At what pressure does the minimum optical phonon frequency of SrCaO2 (R-3m) come to 147.69 cm⁻¹, within 0.90 cm⁻¹? To answer this, we carried out PBE calculations with VASP. Runs could be performed only at 0, 2, 4 and 6 GPa.

A first run at 0 GPa gives 130.12 cm⁻¹. Because the first run was made at an extreme setting and its value came out too low, the search can move in one direction only. With 4 GPa, the result is 141.97 cm⁻¹. A straight line through the last two runs reaches the target at about 5.9 GPa. The nearest available setting is 6 GPa, which gives 147.23 cm⁻¹. The run at 6 GPa gives 147.23 cm⁻¹, which is close enough to 147.69 cm⁻¹. This took three runs in all.